CsKAgBiBr6 (F-43m): the share of Br replaced by I that gives a chosen band gap

At which share of Br replaced by I does the band gap of CsKAgBiBr6 (F-43m) come to 1.04 eV? The tolerance is 0.02 eV. Runs are done with WC in Quantum ESPRESSO 7.5. Relaxation of the structures preceded these runs and used PBEsol. Calculations can be done for 0, 33.3, 66.7, 83.3 and 100 % and for no other settings.

At 83.3 %, the first calculation gives 0.62 eV. This is too low. One run does not show which way to go, so a second run is made at 66.7 %. It gives 0.68 eV. Right direction, too short a step. Next: 0 %. Result: 1.04 eV. This is within the tolerance. The search ends here.

The table below gives every run described above, in order.

```
share replaced (%),band gap (eV)
83.3,0.62
66.7,0.68
0,1.04
```